Crystals that contain cobalt: a search by formation energy

Which of 16 crystals that contain cobalt has a formation energy of −0.7633 eV/atom, within 0.0400 eV/atom? The formation energy is calculated for one candidate at a time, with PBE in GPAW 26.7.0.

Earlier calculations give the mean nearest-neighbour distance of each candidate. The table lists them.

\begin{tabular}{lrr}
\hline
candidate & structure & mean nearest-neighbour distance (Å) \\
\hline
CoH2SeO5 & C2/c & 1.496 \\
FeCoNi2 & I-4m2 & 2.497 \\
Co2AgSn & Heusler & 2.672 \\
TiTaNb2Co8 & P3m1 & 2.489 \\
Fe7Co & Im-3m & 2.468 \\
FeCo2Ni & C2/m & 2.493 \\
CoCu & CsCl type & 2.462 \\
TiCo4Mo & F-43m & 2.473 \\
TiFeCoPt & P4mm & 2.531 \\
FeCoNi & I4mm & 2.490 \\
ZrCoH3 & Cmcm & 1.750 \\
Co2NiPd & Pmmm & 2.458 \\
Co3Pd & C2/m & 2.497 \\
NaCoO2 & Pmmn & 1.996 \\
CoRu & Cmmm & 2.548 \\
CoCuAs4 & P-1 & 2.355 \\
\hline
\end{tabular}

Earlier results for crystals that contain cobalt show that a larger mean nearest-neighbour distance mostly goes with a higher formation energy. We use this to choose. The first candidate is Co3Pd. Its formation energy comes out as 0.0742 eV/atom. Above the target. The next candidate, ZrCoH3, has a smaller mean nearest-neighbour distance of 1.750 Å. It gives −0.4148 eV/atom. The result is above the target. We pick a crystal with a smaller mean nearest-neighbour distance. This is CoH2SeO5, at 1.496 Å. It gives −0.7716 eV/atom. The result meets −0.7633 eV/atom. This is the crystal we sought, found after three runs.